# Search over pressure for a target lattice parameter a in ZrAg (P4/nmm)

The question addressed here is what pressure gives ZrAg (P4/nmm) a lattice parameter a of 3.4186 Å, within 0.0050 Å. It is answered by a sequence of PBEsol calculations in VASP. Calculations are available only at the following settings: 0, 3, 6, 9 and 12 GPa.

A first calculation at 0 GPa returns 3.4480 Å. So far the result is too high. It is known that pressure usually shortens the lattice parameters. The search therefore moves to 6 GPa, which yields 3.3966 Å.

A straight line through the last two runs reaches the target at about 3.4 GPa. The nearest available setting is 3 GPa, which gives 3.4210 Å. The deviation from the target is within the tolerance, and the search stops here.